This section reports on a search among 16 crystals of space group Cm that contain phosphorus for one with a band gap of 0.89 eV, with a tolerance of 0.06 eV. Each candidate is calculated in turn with G0W0@PBE in VASP 6.6.1. Structural relaxation had been carried out in advance with r2SCAN, and the resulting geometries were used as given. For all candidates the mean atomic mass is available in advance. The values are as follows.

| candidate | mean atomic mass (u) |
|---|---|
| AlIn3SbAsP2 | 78.8 |
| AlInAsP | 61.9 |
| Al5GaAs2P4 | 39.9 |
| Al3Ga3SbAs3P2 | 58.2 |
| KPTeH2O3 | 31.0 |
| Al3In3As5P | 69.2 |
| In4AsP3 | 78.4 |
| AlGaIn2P4 | 56.3 |
| Ga6SbAs3P2 | 68.9 |
| AlInP2 | 50.9 |
| AlGa2InP4 | 50.6 |
| AlIn3P4 | 61.9 |
| Al2InAsP2 | 50.9 |
| In3AsP2 | 80.2 |
| Al5GaSbAs3P2 | 51.1 |
| Ga3As2P | 65.0 |

Among crystals of space group Cm that contain phosphorus, earlier results indicate that a higher mean atomic mass mostly goes with a smaller band gap. The selection of candidates is guided accordingly. The search started from Al3In3As5P, for which the calculated band gap is 1.36 eV. As the value is too high, the search moved to a higher mean atomic mass, taking In4AsP3 (78.4 u). The outcome was 0.86 eV. This crystal meets the requirement, and the search is accordingly closed.